The task is to find, among 11 single layers, a crystal with an ionisation energy of 6.361 eV, to within 0.090 eV, calculating one candidate at a time with HSE06+D3(BJ) in VASP 6.6.1. The geometries used here come from an earlier relaxation with PBE+D3(BJ).

The earlier calculations give us the band gap of every candidate, as the table shows:

| candidate | band gap (eV) |
|---|---|
| PbO | 3.698 |
| As2Se3 | 1.233 |
| Sb2Te3 | 1.022 |
| GeSn2Se6 | 0.998 |
| Sb2Te2Se | 0.986 |
| GaS | 3.360 |
| SnS2 | 2.434 |
| SnSeS | 1.653 |
| BiSbBr6 | 3.299 |
| InS | 2.838 |
| Bi2Se2S | 1.554 |

For single layers, earlier results show that the band gap and the ionisation energy mostly rise together, with a larger band gap going along with a higher ionisation energy, and that guides the search.

Our first pick is Sb2Te3. It comes out at 5.100 eV.

Since that is too low, SnS2, with a larger band gap of 2.434 eV, is next. Result: 7.348 eV.

Drawing a straight line through the last two points, the target should sit near a band gap of 1.814 eV. The closest remaining candidate is SnSeS, at 1.653 eV, which gives 6.678 eV.

A straight line through the last two results puts the target at a band gap of about 1.283 eV. Among the candidates left, As2Se3 comes nearest with 1.233 eV, and it gives 5.651 eV.

Following a straight line through the last two results lands at a band gap near 1.523 eV. Bi2Se2S, at 1.554 eV, is the nearest remaining match, and it gives 6.418 eV.

So this is the crystal we were looking for.